Calculations with PBEsol in VASP 6.6.1 are used to determine the pressure at which Ni2SiGe (Heusler) has a maximum zone-centre phonon frequency without LO shift of 246.9 cm⁻¹, to within 2.0 cm⁻¹. No settings other than 0, 4, 8 and 12 GPa were considered in the runs.

The search opens with a run at 4 GPa, which gives 242.2 cm⁻¹. This is too low, and a single run does not show which way to go, so a second run is made at 0 GPa. It gives 228.7 cm⁻¹. Since the value moved in the wrong direction, we turn to 12 GPa, on the opposite side, which gives 266.0 cm⁻¹. With the target between the values at 4 GPa and 12 GPa, a run at the intermediate setting 8 GPa follows. It yields 254.5 cm⁻¹. The search ends without a suitable setting. The target, 246.9 cm⁻¹, falls between the results for 4 GPa and 8 GPa, two adjacent settings, and neither lies within the tolerance. The nearer result is that of 4 GPa, at 242.2 cm⁻¹. Interpolating linearly between them suggests the target would be reached near 5.5 GPa.